A search over crystals of space group C2/m for a chosen net spin moment per atom

In this exercise we look among 14 crystals of space group C2/m for one with a net spin moment per atom of 0.244 μB, within 0.060 μB. The net spin moment per atom is calculated for one candidate at a time with PBE in SIESTA. The following table shows the mean nearest-neighbour distance for each candidate, as obtained in earlier calculations.

| candidate | mean nearest-neighbour distance (Å) |
|---|---|
| Co2IrRu | 2.5901 |
| NiAu | 2.5598 |
| CoAu2Rh | 2.7564 |
| Sr2ZrRuO6 | 2.1289 |
| CuCrO2 | 1.9036 |
| CoNi2Rh | 2.5218 |
| Li2IrO3 | 1.8971 |
| Fe4NiPtIr2 | 2.6022 |
| Na2RuO3 | 2.1317 |
| MnCuO2 | 1.8821 |
| FeNi3 | 2.4866 |
| PtMoPb2H12 | 1.7902 |
| Fe4NiPd2Pt | 2.6227 |
| HfTi2NbO8 | 2.0099 |

Among crystals of space group C2/m, earlier results show that the net spin moment per atom is mostly larger when the mean nearest-neighbour distance is larger, which gives us a sensible order in which to test the candidates.

We begin the search with CoNi2Rh, obtaining a net spin moment per atom of 0.996 μB.

Too high. A crystal with a smaller mean nearest-neighbour distance should bring us closer, so we try HfTi2NbO8 with 2.0099 Å, which gives 0.054 μB.

From the last two results, a linear estimate gives a mean nearest-neighbour distance of roughly 2.1131 Å. Among the candidates left, Sr2ZrRuO6 is nearest with 2.1289 Å. The result is 0.200 μB.

This crystal is therefore the one we were looking for, and the search ends here.